The aim is a crystal among 9 crystals of space group I-42m that contain antimony whose transverse speed of sound is 1.997 km/s, within 0.040 km/s. The transverse speed of sound is obtained with PET-OMAD-S in UPET 0.3.1 for one candidate after another. Below, each candidate is listed with its known mean atomic mass.

| candidate | mean atomic mass (u) |
|---|---|
| Ga4SbPN2 | 57.5 |
| Al4BiSb2As | 79.4 |
| Al3GaSb4 | 79.7 |
| In4SbAs3 | 100.7 |
| In4SbP3 | 84.2 |
| Al4SbAs2P | 51.3 |
| Cu3SbTe4 | 102.8 |
| LiZr4CuSb6 | 97.2 |
| AlIn3Sb4 | 107.3 |

The choice among crystals of space group I-42m that contain antimony is guided by earlier results. Within crystals of space group I-42m that contain antimony, a higher mean atomic mass mostly comes with a lower transverse speed of sound. In4SbP3 comes first and gives a transverse speed of sound of 2.331 km/s. Too high, so the search moves to a higher mean atomic mass. LiZr4CuSb6, with 97.2 u, gives 2.376 km/s. LiZr4CuSb6 goes against the rule of thumb and moves away from the target. Other factors than the mean atomic mass play a part, and the search goes on. With the value too high, the next candidate is AlIn3Sb4, with a higher mean atomic mass (107.3 u). It yields 2.018 km/s. This crystal satisfies the target, and no further candidates are needed.